At which pressure does the lattice parameter b of ZrW2Mo (P2/m) reach 4.5714 Å, within 0.0050 Å? We answer this with MACE-MPA-0 calculations in MACE 0.3.16. In this exercise, calculations are limited to 0, 5, 10 and 20 GPa.

The first run, at 0 GPa, gives 4.5987 Å.

At this point the result is too high, and pressure usually shortens the lattice parameters. The search therefore continues with 5 GPa, which yields 4.5706 Å. This is within the tolerance, so the search ends here.